The question is which of 13 crystals that contain bromine reaches a maximum zone-centre phonon frequency without LO shift of 236.9 cm⁻¹ to within 10.0 cm⁻¹. Candidates are calculated one after another with SevenNet-0 in SevenNet 0.13.0.

Earlier calculations give the following values of volume per atom for the candidates.

```
candidate,volume per atom (Å³)
Tl2SeBr6 (Fm-3m),32.86
RbCdBr3 (P6_3mc),35.50
Au4BrCl3 (P4/mmm),20.21
Ni2PBr (P-6m2),15.35
Li4BrCl3 (P4/mmm),18.16
Cs2CuAsBr6 (Fm-3m),32.08
Rb2SrCaBr6 (P2_1/c),38.19
Cu2BrCl (Pmc2_1),21.39
Cs2Sr2BrCl5 (I4/mmm),38.51
Ca2AuBrO2 (R-3m),20.69
Ni2BrN (P-6m2),12.57
RbGeBr3 (cubic perovskite),33.99
CsRb3I2Br2 (I4/mmm),50.35
```

Within crystals that contain bromine, the volume per atom and the maximum zone-centre phonon frequency without LO shift have so far tended to move in opposite directions, those with a larger volume per atom mostly having a lower maximum zone-centre phonon frequency without LO shift. This informs the selection.

First to be calculated is Li4BrCl3, with 332.9 cm⁻¹. The result exceeds the target. The next candidate therefore has a larger volume per atom: Cs2CuAsBr6 (32.08 Å³), which gives 160.0 cm⁻¹. On a linear estimate the target corresponds to a volume per atom of about 25.89 Å³. Among those left, Cu2BrCl lies closest with 21.39 Å³. Its result is 238.8 cm⁻¹. That identifies the crystal in question, and the search stops here.